Which pressure brings the mean nearest-neighbour distance of GaS (R-3m) to 2.313 Å, within 0.002 Å, was established by successive HSE06+D3 calculations with VASP. Calculations are available only at 0, 1, 2 and 4 GPa, so the search is confined to these settings.

At 0 GPa, the initial run yields 2.329 Å. It is known that pressure usually brings the atoms closer together. As the result so far was too high, the search continued with 1 GPa, yielding 2.320 Å. A straight line through the last two results reaches the target at about 1.8 GPa. The nearest available setting is 2 GPa, which gives 2.312 Å. That result falls within the tolerance, which brought the search to an end.